## Search for the biaxial strain in the (100) plane that gives RuCS (Pmn2_1) a target volume per atom

At which biaxial strain in the (100) plane does RuCS (Pmn2_1) have a volume per atom of 11.60 Å³? A deviation of up to 0.03 Å³ is accepted. The search uses PET-MAD-S 1.6 calculations run in UPET 0.3.1. The set of accessible settings is limited to -3.6, -2.4, -1.2 and 0 %.

The first setting is 0 %. It yields 11.81 Å³. The last result was too high. It follows from physics that stretching a crystal usually gives it more volume. The search accordingly proceeds to -1.2 %. The run gives 11.61 Å³. This matches the target of 11.60 Å³ closely enough. The search ends.